Target: a minimum optical phonon frequency of 78.9 cm⁻¹, tolerance 4.0 cm⁻¹, among 12 crystals of space group P-43m. The calculations use PBEsol in the unnamed plane-wave code and treat one candidate at a time.

The table gives the known mean atomic mass of each candidate.

```
candidate    mean atomic mass (u)
In7Au4Sb                    142.8
Zr4PdPt3Ge4                 112.3
In7Au4Pd                    141.5
In7CuAu4                    137.9
Ga4Sb3As                     89.9
Al3GaP4                      34.3
Cu3AsS4                      49.2
GaIn3N4                      58.8
In4BiSb3                    129.2
Mg3Ni3As4                    54.9
Al4PN3                       22.6
Mg3Cu3As4                    56.3
```

In crystals of space group P-43m, a higher mean atomic mass usually comes with a lower minimum optical phonon frequency, according to earlier results. The search relies on this.

1. The first calculation treats In7Au4Sb and yields 50.4 cm⁻¹.
2. The result stays under the target. The next candidate, In4BiSb3, has a lower mean atomic mass (129.2 u) and gives 29.4 cm⁻¹.
3. Against the rule of thumb, In4BiSb3 lands further from the target. The mean atomic mass is clearly not the only factor. Since the value is too low, we choose Ga4Sb3As, whose mean atomic mass is lower at 89.9 u. Its result is 54.6 cm⁻¹.
4. A straight line through the last two results puts the target at a mean atomic mass of about 52.0 u. Of the remaining candidates, Cu3AsS4 comes closest (49.2 u) and gives 80.7 cm⁻¹.

This crystal is the one the search looks for, and the search ends after four runs.